## Screening the elastic constant C44 of crystals that contain sulfur

The search covers 16 crystals that contain sulfur, looking for an elastic constant C44 of 125 GPa with a tolerance of 3 GPa. Each candidate is calculated separately with PBEsol in VASP. The table below lists the volume per atom of every candidate, taken from earlier calculations.

```
candidate  structure  volume per atom (Å³)
FeS2            Pa-3                  12.6
Cs2ZnS2O6       R-3m                  16.5
Ni3Pb2S2        R-3m                  17.2
Cd4Se3S        P-4m2                  27.3
ZrSiS         P4/nmm                  16.6
Zn3HgS4         P3m1                  20.7
TlCu4S3       P4/mmm                  16.7
LiAg2PS4       I-42m                  20.5
GaCuS2        P4/mmm                  15.3
TiAg4S4        I-42m                  20.9
KLiS          P4/nmm                  21.0
MgZn2S3        P-3m1                  16.4
Be3CdSeS3       P3m1                  17.2
Mg2CdS3        I-4m2                  23.3
Zn2GaCuS4      I-42m                  18.8
Pt2Te2SeS       P3m1                  21.0
```

For crystals that contain sulfur, earlier results link a larger volume per atom with a lower elastic constant C44 in most cases, which indicates where to look next. The first candidate is GaCuS2, with an elastic constant C44 of 51 GPa. The next candidate, FeS2, has a smaller volume per atom of 12.6 Å³, chosen because the last result was too low. Its result is 124 GPa. This crystal meets the target of 125 GPa, so the search ends after two runs.